This section searches 12 crystals that contain phosphorus for one whose minimum direct gap is 1.19 eV, within 0.06 eV. Each candidate is calculated in turn with LDA in GPAW 26.7.0. Structural relaxation had been done earlier, with r2SCAN. The table below gives the known mean atomic mass of each candidate.

```
candidate         mean atomic mass (u)
Al5GaP6 (Cm)                     32.54
B6Sb5P (P31m)                    58.72
GaP (P4_2/mnm)                   50.35
CdSiP2 (I-42d)                   50.61
AlGaInP3 (Imm2)                  50.74
Al6AsP5 (Cm)                     32.64
Ga2InAs2P (Imm2)                 72.51
Al4As3P (Cm)                     45.46
K4HgP2 (R-3m)                    59.85
Al8AsP7 (Cm)                     31.72
Al5GaAs5P (Cm)                   50.85
Ga6SbAs2P3 (Cm)                  65.24
```

Since earlier results for crystals that contain phosphorus show that those with a higher mean atomic mass mostly have a smaller minimum direct gap, the mean atomic mass of each candidate offered a guide to where its minimum direct gap would lie.

1. The search starts with GaP, which gives a minimum direct gap of 1.31 eV.
2. The result lies above the target. The next candidate therefore has a higher mean atomic mass: Al5GaAs5P, at 50.85 u, which gives 1.51 eV.
3. For Al5GaAs5P, the value moved away from the target. The mean atomic mass is evidently not the only factor, and the search continues. With the value too high, a candidate with a higher mean atomic mass follows. B6Sb5P, whose mean atomic mass is 58.72 u, gives 1.16 eV.

This matches the target of 1.19 eV, so the search stops with this crystal.